The biaxial strain in the (100) plane is sought at which the strain normal to the plane of ZrHf3Si4S4 (I4mm) comes to -0.772 %, within 0.080 %. The strain normal to the plane is calculated with PBE in the unnamed plane-wave code. Restriction: the setting is limited to -1.6, -0.8, +0.8 and +1.6 %.

Run 1 (+0.8 %): -0.338 %.

Result so far: too high. Known relation: a crystal that is stretched in a plane usually gets thinner across it. Next setting accordingly: +1.6 %. Value: -0.753 %. This is within the tolerance, and the search ends.